**The strain along [001] under uniaxial stress at which PaNa3F8 (I4/mmm) reaches a target density**

At which strain along [001] under uniaxial stress does the density of PaNa3F8 (I4/mmm) come to 4.85 g/cm³, within 0.01 g/cm³? Calculations with r2SCAN+rVV10 in the unnamed plane-wave code are used to answer this. Calculations are available only at the following settings: -1.2, 0, +1.2 and +2.4 %.

The first setting tried is +1.2 %, and the value there is 4.78 g/cm³. It is known that stretching a crystal usually lowers its density. With the current value too low, the next run therefore uses 0 % and returns 4.81 g/cm³.

A straight line through the last two runs reaches the target at about -1.6 %. The nearest available setting is -1.2 %, which gives 4.85 g/cm³. The result agrees with the target of 4.85 g/cm³ within the tolerance, so the search stops here.